I want to know at what biaxial strain in its plane the mean nearest-neighbour distance of W2MoSe2S4 (single layer) comes to 2.441 Å, within 0.003 Å, and I determine this from Stillinger-Weber calculations run in LAMMPS 22 Jul 2025. My runs are limited to 0, +1, +2 and +4 %.

Starting point: +4 %, with a result of 2.468 Å. Status: the value is too high. From physics, stretching a crystal usually moves its atoms apart. I therefore ran +2 % next, which returned 2.442 Å. With 2.442 Å at +2 %, the target of 2.441 Å is met.